The question here is at which strain along the line at right angles to a shortest lattice vector under uniaxial stress the minimum direct gap of ZrHfSe4 (single layer) reaches 0.258 eV, within 0.006 eV. I answered it with PBEsol calculations in GPAW. Keep in mind that we can run it at -1.2, 0, +1.2 and +2.4 %, and at no other setting.

The first run, at 0 %, gave 0.348 eV. That is too high, and from one run alone it isn't clear which way to go, so the second run was at +2.4 %. It gave 0.373 eV. Since the last step took the result further from the target, the next run was at -1.2 %, in the opposite direction. It gave 0.256 eV. That meets the target within the tolerance, so there was no need to go further. In all, the search used three runs.